This brief searches 13 crystals that contain cadmium for one whose effective electron mass is 0.70 mₑ, to within 0.02 mₑ. Each candidate is calculated in turn with PBEsol, using VASP. Below, the band gap of each candidate is given as found in earlier calculations.

| candidate | band gap (eV) |
|---|---|
| NaLaZn2Cd2P4 (Pm) | 0.712 |
| CdSiP2 (I-42d) | 1.246 |
| BaCdF4 (P4/mmm) | 3.887 |
| Mg5CdO6 (C2/m) | 2.862 |
| V2Cd2O7 (Fd-3m) | 1.454 |
| Cd5SeS4 (Cm) | 0.835 |
| ZnCd2HgS4 (P-4m2) | 0.663 |
| MgCdO2 (R3m) | 0.695 |
| Cd7Se6S (Imm2) | 0.506 |
| TiCdB2O6 (R-3) | 2.760 |
| AlInCdTe2S2 (C2) | 1.098 |
| BaCd3F8 (Pm-3m) | 3.273 |
| ZnCd4HgS6 (Pm) | 0.732 |

Among crystals that contain cadmium, a larger band gap mostly goes with a larger effective electron mass, according to earlier results. The search uses this to choose the next candidate.

We start with Cd5SeS4, which gives 0.10 mₑ.

Since the value is too low, we turn to TiCdB2O6, with a larger band gap of 2.760 eV. The result is 2.09 mₑ.

A linear estimate based on the last two results points to a band gap of about 1.415 eV, and V2Cd2O7, the nearest remaining candidate at 1.454 eV, yields 0.71 mₑ.

The result is close enough to 0.70 mₑ, so this crystal is the one the search was looking for.